Our question: at what biaxial strain in the (001) plane does the strain normal to the plane of Sb4Se3S3 (P2_1/m) reach -0.88 %, within 0.10 %? We answer it with PET-MAD-S 1.6+D3(BJ) calculations in UPET. The answer must come from the settings we can actually run. Those are -1, -0.5, +0.5 and +1 %, and only those.

We start at -0.5 %. The result is 0.54 %. So far the value is too high. Since a crystal that is stretched in a plane usually gets thinner across it, the search moves to +0.5 %. That run gives -0.48 %.

Draw a straight line through the last two runs. It reaches the target at about +0.89 %. The nearest available setting is +1 %. It gives -0.94 %. That is within the tolerance, so the search ends.